Target: a band gap of 1.573 eV for Al2CS (R3m), within 0.020 eV, set by biaxial strain in the (0001) plane. Runs use HSE06@PBE in GPAW 26.7.0. The structures used here are those relaxed with PBE. Runs can be performed at -3.6, -2.4, -1.2 and 0 % and at no other setting.

First run: 0 %, with 1.776 eV. Since the first run, at an extreme setting, came out too high, only the settings on one side remain. Setting -2.4 % follows and gives 1.624 eV. The last two runs, joined by a straight line, reach the target at about -3.2 %. The run at -3.6 %, the nearest setting, yields 1.531 eV. The search ends without a match. Settings -3.6 % and -2.4 % are neighbours whose results bracket 1.573 eV, yet both fall outside the tolerance. Closest is -3.6 %, at 1.531 eV, and a straight line between the two results meets the target near -3.1 %.